## Target mean nearest-neighbour distance for In8Te3Se3S2 (P3m1): search over strain along [1-100] under uniaxial stress

For In8Te3Se3S2 (P3m1), the strain along [1-100] under uniaxial stress giving a mean nearest-neighbour distance of 2.7067 Å within 0.0003 Å is located by calculations with PET-OMat-S+D3(BJ) in UPET 0.3.1. Runs can be performed at -2.4, -1.2, 0, +1.2 and +2.4 %, and at no other setting.

A first calculation at 0 % gives 2.7060 Å. It is known that stretching a crystal usually moves its atoms apart. As the value was too low, the search moved to +2.4 %, and the result was 2.7094 Å. With the target between the results at 0 % and +2.4 %, +1.2 % is chosen next. The result is 2.7076 Å. Neither 0 % nor +1.2 % gives a result within the tolerance of the target value, although the target of 2.7067 Å lies between their results and no setting lies between them. The best available result is 2.7060 Å, at 0 %. By linear interpolation, the target would be reached near +0.5 %.